Finding the right biaxial strain in the (001) plane for a chosen mean nearest-neighbour distance in HfTiW2O8 (Cmm2)

For HfTiW2O8 (Cmm2), the aim is a mean nearest-neighbour distance of 2.0077 Å, within 0.0008 Å. The question is what biaxial strain in the (001) plane gets there, and revPBE calculations in SIESTA answer it. Runs are possible at -1.5, -0.75, 0, +0.75 and +1.5 %, and at no other settings.

The first run, at -1.5 %, gives 1.9907 Å.
The result so far is too low, and physics points the way: stretching a crystal usually moves its atoms apart. Moving accordingly to -0.75 % gives 1.9948 Å.
The last two points, joined by a straight line, suggest about +1.61 %. Taking the nearest setting, +1.5 %, the result is 2.0073 Å.
That is within the tolerance, so the search ends after three runs.

The table that follows gathers every run in this search, from first to last.

```
strain (%)  mean nearest-neighbour distance (Å)
-1.5                                     1.9907
-0.75                                    1.9948
1.5                                      2.0073
```